### Strain along [100] under uniaxial stress as a control on the mean nearest-neighbour distance of CoCu (C2/m)

Using PBE in VASP 6.6.1, we searched for the strain along [100] under uniaxial stress giving a mean nearest-neighbour distance of 2.4287 Å for CoCu (C2/m), to within 0.0020 Å. Only the settings -1.6, -0.8, 0, +0.8 and +1.6 % were accessible to the calculations.

Starting at 0 %, we obtained 2.4433 Å. The value was too high. Since stretching a crystal usually moves its atoms apart, the next run used -1.6 %, which gave 2.4288 Å. The value was within the tolerance, which ended the search.